Target: a band gap of 10.257 eV for SiO2 (P3_221), to within 0.006 eV, by varying the shear strain between [0001] and [11-20]. Calculations were done with DD-r2SCANH in VASP. All structures were relaxed with HSE06 before these calculations. Calculations can only be run at the following settings: 0, +1.5, +3 and +4.5 %.

The run at 0 % comes out at 10.325 eV.

Starting from an extreme setting gave a value above the target. That leaves only the settings on one side, and +3 % comes next, at 10.254 eV.

That falls within the tolerance, which ends the search after two runs.